## Determination of the pressure at which Ba2Bi2O5 (P2_1/c) attains a specified band gap

This entry documents a search for the pressure at which Ba2Bi2O5 (P2_1/c) attains a band gap of 2.91 eV (tolerance 0.01 eV), using r2SCANh in VASP. The geometries used here were obtained from an earlier relaxation with r2SCAN. Calculations are available only at the following settings: 0, 1.5, 3 and 4.5 GPa.

Starting at 1.5 GPa, the value obtained is 2.81 eV. As the result falls short of the target and its dependence is not yet known, a further run is made at 4.5 GPa. It gives 2.72 eV. The last step moved away from the target, so the next run is made on the other side, at 0 GPa. It gives 2.91 eV. This value lies within the tolerance of the target, and the search stops after three runs.